We seek the strain along [001] under uniaxial stress that brings the mean nearest-neighbour distance of Ni2CuAg3Sn2 (Pm) to 2.664 Å. The tolerance is 0.001 Å. Calculations use r2SCAN in VASP. Calculations are available only at -1, 0, +1 and +2 %.

A first run at 0 % yields 2.669 Å.

The current result is too high. It is known that stretching a crystal usually moves its atoms apart. The search therefore moves to -1 %, which gives 2.664 Å. This is within the tolerance of the target, so the search stops.